Young's modulus as a criterion for choosing among crystals of three elements

For 12 crystals of three elements, the Young's modulus is not yet known. The crystal that reaches 105.98 GPa, within 7.00 GPa, is located by calculating the candidates successively with MACE-MPA-0 in MACE.

Previous calculations have established the mean nearest-neighbour distance of all candidates. The values are collected in the table that follows.

```
candidate          mean nearest-neighbour distance (Å)
Li2InNi (F-43m)                                 2.6957
Mn2Ni3Cu3 (P-4m2)                               2.5703
Cu2PdSn (P2_1/m)                                2.6385
MoTe2O9 (Cmmm)                                  1.9255
Nb5VN6 (P-6)                                    2.0734
AlNiCu (Imma)                                   2.4848
Nb2AsP (Pmm2)                                   2.5563
LaEuO3 (P3m1)                                   2.3997
Al3FePt4 (P3m1)                                 2.5688
Al7GaAu4 (R3m)                                  2.6214
MoSiGe (P3_212)                                 2.6111
LaCrSi (P4/nmm)                                 2.6985
```

The selection is guided by a trend found earlier for crystals of three elements: those with a larger mean nearest-neighbour distance tend to have a lower Young's modulus.

Starting with Mn2Ni3Cu3, one obtains a Young's modulus of 184.33 GPa. The value lies above the target. The search therefore turns to LaCrSi, whose mean nearest-neighbour distance of 2.6985 Å is larger, and obtains 44.76 GPa. According to a linear estimate, a mean nearest-neighbour distance of approximately 2.6423 Å should meet the target. The nearest of the remaining crystals is Cu2PdSn, whose mean nearest-neighbour distance is 2.6385 Å, and the calculation gives 84.25 GPa. Drawing a straight line through the last two points, one expects the target at a mean nearest-neighbour distance of roughly 2.6055 Å. MoSiGe, with 2.6111 Å, lies nearest to this and yields 313.39 GPa. A larger mean nearest-neighbour distance is called for, as the last value was too high. For Al7GaAu4, with a mean nearest-neighbour distance of 2.6214 Å, the calculation gives 109.87 GPa. This value agrees with the target of 105.98 GPa within the tolerance, so this crystal is the one sought.